**Selection by bulk modulus within crystals of space group R-3m that contain silver**

Which of 11 crystals of space group R-3m that contain silver has a bulk modulus of 59.9 GPa, to within 6.0 GPa? To answer this, candidates are calculated one after another with PET-OMat-S, using UPET. The candidates and their mean nearest-neighbour distances, as known from earlier calculations, are summarised below.

| candidate | mean nearest-neighbour distance (Å) |
|---|---|
| Al2Cu3Ag3 | 2.606 |
| Al7Ag | 2.825 |
| Li4InAgSn2 | 2.834 |
| Li2NiAg4Pt | 2.656 |
| Li2ZnAg4Pb | 2.731 |
| Fe2Co4AgSi | 2.392 |
| Co2Ni2Ag | 2.471 |
| Ni4CuAgSn2 | 2.565 |
| Nb2AgRu3 | 2.704 |
| Li4InAgGe2 | 2.701 |
| AlGaAg | 2.643 |

Earlier results for crystals of space group R-3m that contain silver show that those with a larger mean nearest-neighbour distance mostly have a lower bulk modulus, and this guides the choice of candidates.

The search started from Li2NiAg4Pt, for which the calculated bulk modulus is 88.4 GPa.

The result lies above the target. Accordingly, Li2ZnAg4Pb was selected, whose mean nearest-neighbour distance of 2.731 Å is larger. Its calculation yielded 57.5 GPa.

This identifies the crystal sought, and no further candidates need to be examined.